## Memo: pressure needed to reach a target band gap for AlAsO3 (R3m)

This memo reports a search for the pressure at which AlAsO3 (R3m) has a band gap of 3.675 eV, to within 0.008 eV. All runs use PBE in VASP. Runs are available only at 0, 1.5, 3, 4.5 and 6 GPa.

Run 1 was made at 0 GPa and gave 3.799 eV. Too high at the extreme setting means every candidate left lies on one side of it. The next run uses 1.5 GPa and returns 3.757 eV. The next setting comes from a straight line through the last two runs, which hits the target at roughly 4.4 GPa. Nearest available is 4.5 GPa, with 3.679 eV. Since this is within tolerance, the search ends after three runs.